# Tuning the product of resistivity and mean free path of ZnAu (CsCl type) by biaxial strain in the (001) plane

Goal: find the biaxial strain in the (001) plane at which the product of resistivity and mean free path of ZnAu (CsCl type) equals 8.175 ×10⁻¹⁶ Ω m² to within 0.005 ×10⁻¹⁶ Ω m². Method: PBEsol calculations in the unnamed code. The available settings are -0.8, 0, +0.8 and +1.6 %. Values between them cannot be run.

At -0.8 %, the first run gives 8.202 ×10⁻¹⁶ Ω m². The result of the first run, made at the edge of the range of settings, was above the target. This leaves settings on one side only. Of these, 0 % is run next, with the result 8.177 ×10⁻¹⁶ Ω m². This meets the target: at 0 %, the result is 8.177 ×10⁻¹⁶ Ω m².